We looked among 10 crystals of space group P-3m1 that contain oxygen for one whose maximum zone-centre phonon frequency without LO shift came to 541 cm⁻¹, within 10 cm⁻¹, calculating one candidate after another with r2SCAN in VASP 6.6.1.

The table below shows the mean nearest-neighbour distance for every candidate, taken from earlier calculations.

```
candidate,mean nearest-neighbour distance (Å)
GaInAg2O4,2.0793
Mg2SiO4,1.7668
Lu2SeO2,2.3455
GaInCu2O4,1.9077
AlGaAg2O4,1.9947
Ga2O3,1.9457
Lu2O3,2.2259
Sc2GaInO6,2.0692
AlInCu2O4,1.9019
YScAl2O6,1.9205
```

Earlier results for crystals of space group P-3m1 that contain oxygen showed that those with a larger mean nearest-neighbour distance mostly had a lower maximum zone-centre phonon frequency without LO shift, and this guided the choice. The first candidate was AlInCu2O4, with a maximum zone-centre phonon frequency without LO shift of 766 cm⁻¹. With the result too high, the next pick was Lu2O3, whose mean nearest-neighbour distance was larger at 2.2259 Å. It gave 541 cm⁻¹. With that result, the search had found its crystal after two runs.